The task is to find the strain along [11-20] under uniaxial stress that brings the volume per atom of Sr3P2O8 (R-3m) to 12.75 Å³, within 0.01 Å³. Each run uses r2SCAN in VASP. Runs are possible at -1, 0, +1 and +2 % only.

A first run at 0 % returns 12.80 Å³. So far the result is too high, and stretching a crystal usually gives it more volume. The next run therefore uses −1 % and yields 12.75 Å³. This result is close enough to 12.75 Å³, and the search ends after two runs.